Which of 12 crystals that contain sulfur has a minimum direct gap of 0.59 eV, within 0.09 eV? The minimum direct gap is calculated for one candidate at a time, with revTPSS in VASP 6.6.1. All calculations were performed on structures previously relaxed with PBE. Below, the mean atomic mass, already known for every candidate, is listed.

```
candidate	structure	mean atomic mass (u)
Cd3TeSeS	Imm2	95.98
Pb5Te4S	I4/mmm	157.85
BaSr7Zn4S12	Pm	58.20
SnPbTeS	R3m	121.39
ZnS	R3m	48.72
Pb6Se5S	Cm	139.18
CdHgS2	Pmn2_1	94.28
Mg2SeS	P3m1	39.91
ZnCd3Se3S	R3m	83.95
Mg2Zn3Se2S3	R3m	49.89
BaCaSO	R3m	56.37
ZnPb3Se3S	R3m	119.49
```

Among crystals that contain sulfur, a higher mean atomic mass has mostly been found together with a smaller minimum direct gap in earlier results, and the selection was guided accordingly.

1. The first candidate is Mg2SeS, and its minimum direct gap comes out as 3.03 eV.
2. With the result too high, Pb6Se5S is taken next, as its mean atomic mass of 139.18 u is higher. It gives 1.32 eV.
3. A crystal with a higher mean atomic mass is required, as the last value is too high. Pb5Te4S, whose mean atomic mass is 157.85 u, yields 0.53 eV.

The target of 0.59 eV is matched within the tolerance by this crystal, and the search was closed after three runs.